At which biaxial strain in the (111) plane does the in-plane stress of PbF2 (fluorite) come to 1.49 GPa, to within 0.30 GPa? This is answered here by LDA calculations using CP2K. Runs are limited to the following settings: -3, -1.5, +1.5 and +3 %.

Starting at -3 %, the calculation yields -3.37 GPa. The current value being too low, the next setting is taken on the side indicated by the fact that more stretching needs more tensile stress. At +1.5 %, 1.53 GPa is found. With this result inside the tolerance, the search is complete after two runs. Interpolating between the runs, a value of exactly 1.49 GPa is expected at about +1.46 %.